### Transverse speed of sound of Si (diamond) as a function of share of Si replaced by Sn

Question: at which share of Si replaced by Sn does the transverse speed of sound of Si (diamond) reach 2.90 km/s, within 0.10 km/s? Answered by calculations with PBEsol in VASP 6.6.1. Restriction: the setting is limited to 0, 37.5, 50, 75 and 100 %.

At 0 %, the first run gives 5.15 km/s. Since the first run already sat at an end of the range and came out too high, every remaining candidate lies on one side of it. Next: 37.5 %. Result: 3.19 km/s.

Not yet at the target, though moving toward it. Run at 50 %: 2.91 km/s. This is close enough to the target, and the search ends here after three runs.